Finding the biaxial strain in the (0001) plane that gives NaInSe2 (R-3m) a target longitudinal speed of sound

The longitudinal speed of sound of NaInSe2 (R-3m) depends on the biaxial strain in the (0001) plane, and the task is to find the setting at which it equals 3.93 km/s within 0.01 km/s. All calculations use PBEsol in Quantum ESPRESSO 7.5. For this question, the available settings are -3.6, -2.4, -1.2 and 0 %. Runs at any setting in between cannot be made.

As a starting point, a run at 0 % yields 3.83 km/s.

With the first run at an extreme setting and its value too low, all remaining choices lay on one side. Of these, -2.4 % was taken next. Its result was 4.03 km/s.

Drawing a straight line through the last two runs places the target near -1.2 %. The closest setting that can be used is -1.2 %, and there the result is 3.93 km/s.

This run, at -1.2 %, reaches the target with 3.93 km/s, and the search concludes after three runs.